## Finding the share of In replaced by Ga that gives InSe (single layer) a prescribed ionisation energy

The question to be answered is at which share of In replaced by Ga the ionisation energy of InSe (single layer) reaches 5.952 eV, within 0.004 eV. It is answered by calculations with PBEsol in GPAW. Calculations can be carried out at the following settings only: 0, 25, 62.5, 87.5 and 100 %.

The first run, at 87.5 %, gives 5.911 eV.

As the result lies too low and one run gives no direction, a second calculation is carried out at 25 %. It yields 5.965 eV.

The target is bracketed by the runs at 25 % and 87.5 %. At 62.5 %, which lies in between, a value of 5.955 eV is obtained.

The value of 5.955 eV at 62.5 % is close enough to 5.952 eV, so no further runs are required.

A summary of all runs is given in the following table, arranged in the order in which they were made.

```
share replaced (%)  ionisation energy (eV)
87.5                                 5.911
25                                   5.965
62.5                                 5.955
```